The aim is to find the biaxial strain in the (001) plane at which the density of Ta4Nb2N3 (Cm) reaches 13.451 g/cm³, within 0.030 g/cm³. This is determined by calculations with PBEsol in VASP. The set of admissible settings is restricted to -1, 0, +1 and +2 %.

An initial calculation at +2 % yields 13.060 g/cm³. At this stage the result is too low. It is known that stretching a crystal usually lowers its density. The search therefore moves to 0 %, where the calculated value is 13.364 g/cm³. A linear estimate based on the last two results places the target near -0.6 %. The run is made at the closest available setting, -1 %, and yields 13.509 g/cm³. Since -1 % and 0 % are neighbours and their results fall on either side of 13.451 g/cm³ without meeting the tolerance, no further setting remains to be tried. Of the two, -1 % comes closest, with 13.509 g/cm³. Interpolating linearly gives an estimate of about -0.6 %.